# Progress report: searching crystals of space group Pm-3m for a given mean nearest-neighbour distance

The task is to find, among 10 crystals of space group Pm-3m, a crystal whose mean nearest-neighbour distance is 2.9559 Å to within 0.0400 Å. Each candidate is calculated separately using SIESTA with vdW-DF-C09.

The mean atomic mass of each candidate is already known and is listed below.

```
candidate	mean atomic mass (u)
Ca3PbSe4	80.4
Ge	72.6
Mg3VO4	23.5
Sr3SbAs	91.9
ZrTi3N4	36.4
Ti3NbN4	36.6
Ti3NiSi8	35.6
Mn4N	46.8
Ba3SbAs	121.7
Ca3SbAs	63.4
```

Earlier results for crystals of space group Pm-3m indicate that the mean nearest-neighbour distance tends to be larger when the mean atomic mass is higher, so I chose candidates with this in mind.

The first candidate is Mn4N, with a mean nearest-neighbour distance of 2.0020 Å.

Since the result is too low, I moved to Ba3SbAs, whose mean atomic mass is higher at 121.7 u. The result is 3.2927 Å.

A straight line through the last two results puts the target at a mean atomic mass of about 102.2 u. Of the remaining candidates, Sr3SbAs comes nearest (91.9 u), and it gives 3.1164 Å.

From a linear estimate over the last two runs, the mean atomic mass should be about 64.8 u. The closest remaining candidate is Ca3SbAs at 63.4 u, which gives 2.9304 Å.

I therefore ended the search here, since this is the crystal I set out to find.